The question is which of 10 crystals that contain indium has a minimum direct gap equal to 0.56 eV to within 0.07 eV. Candidates are calculated one after another with LDA+SOC, using GPAW 26.7.0. The crystal structures were relaxed beforehand with r2SCAN.

For guidance, the previously known mean atomic mass of each candidate is listed.

```
candidate    structure  mean atomic mass (u)
Al3InAsP3         Pmm2                    45
Al2InSbAs2        Imm2                    73
AlInAsP           Pmm2                    62
Mg2InAgS4        I-42m                    50
AlInAsP           P3m1                    62
LiMg2InS4        I-42m                    37
InBN2            P-4m2                    38
KMg2InS4         I-42m                    41
Al2InAs2P         Imm2                    58
Ga2In2Te3Se       Fmm2                   104
```

The choice is guided by earlier results for crystals that contain indium: in these, the minimum direct gap is mostly smaller where the mean atomic mass is higher. Starting with KMg2InS4, the calculation yields a minimum direct gap of 2.10 eV. The value is too high. Al2InSbAs2, with its higher mean atomic mass of 73 u, is calculated next and yields 0.18 eV. Since the value falls short of the target, the search moves to a lower mean atomic mass. AlInAsP (P3m1), at 62 u, gives 0.52 eV. The value lies within the tolerance around the target of 0.56 eV, so this crystal is the one sought.